The task is to find, among 13 crystals that contain aluminium, one whose band gap is 4.020 eV, within 0.200 eV. I calculate candidates one by one with PBE in ABINIT. For the structures, I rely on relaxations done with PBEsol before the present calculations.

The table below lists the mean atomic mass of each candidate, which is already known.

| candidate | structure | mean atomic mass (u) |
|---|---|---|
| AlGaInSb3 | P3m1 | 96 |
| AlIn3P4 | Cm | 62 |
| NbAl10W | P312 | 46 |
| ScAl2InO6 | R3 | 31 |
| AlGaSbN | P3m1 | 58 |
| AlCu | CsCl type | 45 |
| Al4CO4 | Cmc2_1 | 20 |
| LiAlAg2 | Heusler | 62 |
| Al2GaAsP2 | I-4m2 | 43 |
| GaAlN2 | P4/mmm | 31 |
| ScAlO3 | R3c | 24 |
| AlBiO3 | R3c | 57 |
| Al5RhW2 | P4/mmm | 76 |

The choice follows a trend from earlier results for crystals that contain aluminium: a higher mean atomic mass mostly comes with a smaller band gap. I start with AlCu, which gives 0.000 eV. Since the result lies below the target, I pick Al4CO4, whose mean atomic mass is lower at 20 u. It gives 3.903 eV. The search ends with Al4CO4 at 3.903 eV, after two runs.